**Selecting from crystals of space group Cm that contain arsenic by bulk modulus**

We seek, among 11 crystals of space group Cm that contain arsenic, a crystal whose bulk modulus is 21 GPa to within 2 GPa. Each candidate is calculated in turn using PBEsol in VASP. Values of volume per atom for the candidates, known from earlier calculations, are given in the table.

```
candidate,volume per atom (Å³)
K4AgAuSbAs,30.9
Al2GaAs2P,22.0
Ba2Mg4Sb3As,30.3
Al3InSbAs3,25.7
Al4GaAsP4,20.9
AlGa2As2P,21.9
Al2GaCd3As3Se3,25.2
Al2In3As3P2,24.9
Al3Ga3SbAs3P2,22.8
Ba2Mg4Bi3As,31.5
NbAsP,16.7
```

Among crystals of space group Cm that contain arsenic, a larger volume per atom mostly goes with a lower bulk modulus, according to earlier results. The search uses this rule. A first calculation, for Al2In3As3P2, yields a bulk modulus of 67 GPa. The value exceeds the target, so the choice moves to a larger volume per atom. K4AgAuSbAs (30.9 Å³) gives 21 GPa. Since this agrees with the target 21 GPa, the crystal sought has been found.